Runs with PBE+D3 in Quantum ESPRESSO were carried out on LiSiNO (Pca2_1) to find the strain along [010] under uniaxial stress that gives an effective hole mass of 2.20 mₑ, within 0.01 mₑ. The structures used here had been relaxed beforehand with PBE. The runs are limited to -3.6, -2.4, -1.2 and 0 %, and no other settings can be calculated.

A first run was made at 0 %, giving 2.17 mₑ. Since the first run, at an extreme setting, gave a value that was too low, the settings on one side only are left. The next run is made with −2.4 %, giving 2.24 mₑ.

A linear estimate from the last two runs places the target near −1.0 %. The closest available setting is −1.2 %, where 2.20 mₑ was obtained. As the target is reached within the tolerance, the search is stopped. Three runs were made in all.